Among 12 crystals of space group R3, one with a mean nearest-neighbour distance of 2.48 Å, within 0.02 Å, was searched for by calculating candidates one by one with PBE in CP2K. Already known for all candidates, the mean atomic mass is shown below.

| candidate | mean atomic mass (u) |
|---|---|
| Sc2AlBiO6 | 42 |
| Sn3PO4F3 | 46 |
| GaInBi2O6 | 70 |
| ScAl3O6 | 22 |
| Ir4Si3Ge | 116 |
| CoNi3Ge4 | 66 |
| Mg2WGeO6 | 40 |
| ScInO3 | 42 |
| Pd4TeS7 | 65 |
| Mg2HfTiO6 | 37 |
| LaScAlBiO6 | 52 |
| TiAl2BiO6 | 41 |

In earlier results for crystals of space group R3, those with a higher mean atomic mass were mostly found to have a larger mean nearest-neighbour distance, and the candidates were selected accordingly.

The first candidate, CoNi3Ge4, gives a mean nearest-neighbour distance of 2.45 Å. With the value below the target, we turned to GaInBi2O6, whose mean atomic mass is higher at 70 u, giving 2.13 Å. This step, to GaInBi2O6, went against the rule of thumb, indicating that the mean atomic mass alone does not decide. The search was continued. Being too low, the value calls for a higher mean atomic mass. For Ir4Si3Ge, with 116 u, the result is 2.49 Å. No other candidates were needed, because this crystal meets the target of 2.48 Å within the tolerance.